### Screening crystals of space group Pnma that contain fluorine for a target density

This search looked for a crystal among 11 crystals of space group Pnma that contain fluorine whose density was 3.10 g/cm³ to within 0.20 g/cm³. Each candidate was calculated separately with PBEsol in VASP. Values of mean atomic mass, available in advance for all candidates, are listed here.

```
candidate  mean atomic mass (u)
NaZnF3                    29.07
K2PO3F                    25.17
InF3                      42.95
CsKPO3F                   38.57
Cs2PO3F                   51.97
NaMgF3                    20.86
BiF3                      66.49
CaF2                      26.02
LiZnF3                    25.86
ZnAgF3                    46.05
PbF2                      81.73
```

The choice was guided by earlier results for crystals of space group Pnma that contain fluorine: in most of them, a higher mean atomic mass came with a higher density.

The search began with PbF2, whose density came out as 8.64 g/cm³.

The value was too high. The search moved to a lower mean atomic mass with CaF2 (26.02 u), which gave 3.54 g/cm³.

A straight line through the last two results gave about 21.21 u for the mean atomic mass at the target. The candidate left closest to this was NaMgF3, at 20.86 u, and it gave 3.08 g/cm³.

With a result within the tolerance around the target of 3.10 g/cm³, this crystal was taken as the match after three runs.